The aim is to find the share of P replaced by Sb at which the Debye temperature of ZnGeP2 (I-42d) equals 258.9 K to within 9.0 K. Calculations were performed with PET-OMat-S in UPET. Within this data set, the setting takes the values 0, 25, 50, 75 and 100 % only.

The first run, at 0 %, gives 424.1 K. A value that is too high at the very end of the range leaves only the settings on one side to be tried, and the search accordingly moved to 50 %, where the result was 281.8 K.

The value approached the target but did not reach it. The next run, at 75 %, yields 258.2 K. This meets the target within the tolerance, so the search terminates.